## Screening crystals that contain aluminium for a target effective electron mass

Which of 13 crystals that contain aluminium has an effective electron mass of 0.44 mₑ, to within 0.02 mₑ? We calculate the effective electron mass with PBEsol in GPAW 26.7.0, one candidate at a time.

We start from values of minimum direct gap that were already calculated for every candidate:

```
candidate           minimum direct gap (eV)
Al2CuAgCl8 (P-4)                        2.5
BaTiAl2O6 (I-42m)                       1.8
GaAlSb2 (Pm)                            0.4
AlBiO4 (P3_221)                         1.3
AlIn3O6 (R3)                            1.8
AlGa2SbAs2 (Cm)                         0.6
Y2Al3GaN6 (Cm)                          2.5
AlGa4As5 (Cm)                           0.7
AlP (zinc blende)                       3.1
Al3Ga2InSb6 (Pm)                        0.6
LaAl2BiO6 (I-42m)                       2.6
LiLu4AlSe8 (F-43m)                      0.5
ScAlGa2O6 (Cm)                          3.1
```

Earlier results for crystals that contain aluminium show that those with a larger minimum direct gap mostly have a larger effective electron mass. We use this to guide the choice. The first candidate is GaAlSb2, and its effective electron mass comes out as 0.04 mₑ. The value lies below the target. Moving to a larger minimum direct gap, we calculate AlBiO4, whose minimum direct gap is 1.3 eV, and get 0.45 mₑ. The search is finished, since this crystal comes close enough to 0.44 mₑ. It took two runs.